Co7SiGe (P3m1): pressure required for a target lattice parameter c

We seek the pressure at which the lattice parameter c of Co7SiGe (P3m1) reaches 7.323 Å within 0.007 Å, using calculations with PBE in VASP. The accessible settings are limited to 0, 3, 6 and 9 GPa.

At 3 GPa, the first run yields 7.306 Å. The result is too low. It is known that pressure usually shortens the lattice parameters, which points to 0 GPa. The run at 0 GPa gives 7.342 Å. No setting meets the tolerance. The target 7.323 Å lies between the results for the neighbouring settings 0 GPa and 3 GPa, and neither is close enough. The closest is 3 GPa, with 7.306 Å. Linear interpolation reaches the target at about 1.6 GPa.